We look for the share of Cd replaced by In that gives CdCl2 (sheet) a gap between filled and empty levels of 0.28 eV, within 0.01 eV, using PBEsol calculations in Quantum ESPRESSO. The available runs cover 0, 8.33, 14.29 and 25 % and nothing in between.

At 25 %, the first calculation yields 0.00 eV.

With the first run at an extreme setting already falling short, the search can move in one direction only. It continues with 8.33 % and obtains 0.28 eV.

This result falls inside the tolerance, and the search stops here.